Sought is the uniaxial strain along z at which C (diamond) has a pressure of -2.0 GPa (within 0.9 GPa). Calculations with PBEsol in the unnamed code are used for this. Runs can be performed at the following settings only: -3, -2.5, -2, -1.5, -1, +0.5, +1, +1.5, +2, +2.5 and +3 %.

A first run at +2 % gives -8.6 GPa.
It is known that stretching a crystal lowers the pressure in it. With the current value too low, the search was therefore moved to -1 %, which gave 4.6 GPa.
Linear estimation from the last two runs points to about +0.50 %, so +0.5 % is used as the nearest setting. This yields -2.2 GPa.
The result lies close enough to the target, and no further runs are needed. In total, three runs were made.

All runs described above are listed in the table below, in the order in which they were carried out.

| strain (%) | pressure (GPa) |
|---|---|
| 2 | -8.6 |
| -1 | 4.6 |
| 0.5 | -2.2 |